The aim is to find the pressure at which GaP (zinc blende) has a width of the top valence band of 5.8 eV to within 0.2 eV, using PBE in the unnamed plane-wave code. Calculations can only be run at the following settings: -2, -1, 0, 7, 15, 30, 50, 75 and 100 GPa.

The first run, at 0 GPa, gives 3.3 eV. Too low, but a single run gives no direction, so we added a run at 30 GPa. It gives 4.5 eV.

That step went the right way but not far enough, so we moved on to 50 GPa, which gives 5.1 eV. A straight line through the last two runs reaches the target at about 73.3 GPa. The nearest available setting is 75 GPa, which gives 5.8 eV. Close enough to 5.8 eV, so the search is complete.